Which of 14 crystals that contain titanium reaches a longitudinal speed of sound of 5.44 km/s? A deviation of up to 0.10 km/s is accepted. The candidates are calculated one after the other, using PET-OMAD-S in UPET.

Earlier calculations give the mean nearest-neighbour distance for every candidate. The table lists them.

| candidate | structure | mean nearest-neighbour distance (Å) |
|---|---|---|
| Ti4Al3Mo | Cm | 2.70 |
| TiMoSi2Ge2 | C2 | 2.55 |
| Hf4Ti2C3N3 | Pm | 2.20 |
| ZrHfTiN3 | P-6m2 | 2.20 |
| Ti3NbGe2 | I4mm | 2.62 |
| ZrTiV2Si4 | Pm | 2.46 |
| MgTiO3 | R-3 | 1.90 |
| TiNbCN | P3m1 | 2.19 |
| TiN | rock salt | 2.10 |
| Sc3TiRu4 | Im-3m | 2.71 |
| HfTiN2 | C2/m | 2.15 |
| TiTa2VC4 | C2/m | 2.14 |
| ZrTi3Si4 | Pmmm | 2.63 |
| Ti5SeS3 | Cm | 2.45 |

For crystals that contain titanium, earlier results link the mean nearest-neighbour distance to the longitudinal speed of sound. A larger mean nearest-neighbour distance mostly means a lower longitudinal speed of sound. Candidates are chosen accordingly.

ZrTiV2Si4 is calculated first. It gives 7.51 km/s. Too high. The next pick is Sc3TiRu4, whose mean nearest-neighbour distance is larger, at 2.71 Å. It gives 5.42 km/s. This is the crystal looked for. The search concludes.